Target: a Fermi velocity of 8.38 ×10⁵ m/s, within 0.30 ×10⁵ m/s, among 11 crystals that contain lithium. Each candidate is calculated in turn using PBE in ABINIT. Each structure had first been relaxed with PBEsol.

The candidates are listed below with their mean atomic mass, which is already known.

```json
[
  {"candidate": "LiWO2 (R-3m)", "mean atomic mass (u)": 55.69},
  {"candidate": "LiAg2Sn (Heusler)", "mean atomic mass (u)": 85.35},
  {"candidate": "LiC (P6_3/mmc)", "mean atomic mass (u)": 9.48},
  {"candidate": "LiMgSn (half-Heusler)", "mean atomic mass (u)": 49.98},
  {"candidate": "LiC (WC type)", "mean atomic mass (u)": 9.48},
  {"candidate": "LiC (rock salt)", "mean atomic mass (u)": 9.48},
  {"candidate": "LiMoO2 (R-3m)", "mean atomic mass (u)": 33.72},
  {"candidate": "LiZrPt2 (Heusler)", "mean atomic mass (u)": 122.08},
  {"candidate": "LiTiO2 (R-3m)", "mean atomic mass (u)": 21.70},
  {"candidate": "LiInAg2 (Heusler)", "mean atomic mass (u)": 84.38},
  {"candidate": "LiAlAg2 (Heusler)", "mean atomic mass (u)": 62.42}
]
```

Earlier results suggest that, within crystals that contain lithium, the Fermi velocity is mostly higher where the mean atomic mass is higher. This informs the next choice.

The first candidate is LiAg2Sn, with a Fermi velocity of 12.16 ×10⁵ m/s. Too high, so the search moves to a lower mean atomic mass and takes LiMoO2, with 33.72 u. The result is 7.43 ×10⁵ m/s. A linear estimate from the last two results places the target near a mean atomic mass of 44.09 u. The closest remaining candidate is LiMgSn, at 49.98 u, which gives 8.42 ×10⁵ m/s. The search ends with this crystal, which meets the target after three runs.